**Matching a wanted formation energy within a set of crystals of space group Cmmm**

This search looks among 10 crystals of space group Cmmm for one with a formation energy of -2.3992 eV/atom, within 0.0900 eV/atom. Candidates are calculated one by one with PBEsol in GPAW.

The mean atomic mass is known for all candidates. It is listed below.

```
candidate   mean atomic mass (u)
Al3Ni2Cu                   43.65
NbV2MoO8                   34.89
Co3RuSi8                   41.88
NiCu3                      62.33
ZrHf2TiN4                  69.01
Fe3Cu                      57.77
NbMo5                      95.44
TaBiSe4                   117.64
SiSn3O8                    42.68
Sr3HfTi2O9                 45.41
```

Earlier results for crystals of space group Cmmm show a trend. Those with a higher mean atomic mass mostly have a higher formation energy. We use this to guide the choice.

The first candidate is NiCu3. Its formation energy comes out at 0.0094 eV/atom.

The result is above the target. The next choice is NbV2MoO8, with a lower mean atomic mass of 34.89 u. It gives -2.3484 eV/atom.

The value fits the target within the tolerance. The search ends after two runs.